The aim is to find which of 10 crystals of four elements has a minimum direct gap of 1.01 eV, within 0.08 eV. The minimum direct gap is calculated with PBEsol in VASP 6.6.1, one candidate at a time.

The following table summarizes the formation energy of the candidates, as obtained in earlier calculations.

| candidate | formation energy (eV/atom) |
|---|---|
| Al2GaBAs4 (Cm) | -0.150 |
| Mg2HfTiO6 (Pmm2) | -2.891 |
| Ti2SiGeO8 (I-4) | -2.627 |
| KSc2AgS4 (P2/m) | -1.464 |
| ZrHfPb2O6 (Fm-3m) | -2.577 |
| Li2YInO4 (I-4m2) | -2.395 |
| Rb2CdPbCl6 (P4/mmm) | -1.465 |
| MgSc4ZnS8 (F-43m) | -1.722 |
| AlIn2Cu3O6 (P-3m1) | -1.424 |
| Ti2SiSnO8 (Cmm2) | -2.647 |

The choice is guided by earlier results for crystals of four elements, in which a higher formation energy was mostly accompanied by a smaller minimum direct gap. The first candidate is Al2GaBAs4, whose minimum direct gap comes out as 0.22 eV. This is too low, so the next candidate should have a lower formation energy: AlIn2Cu3O6, with -1.424 eV/atom. It gives 0.97 eV. That result is within the tolerance, so this is the crystal that was sought.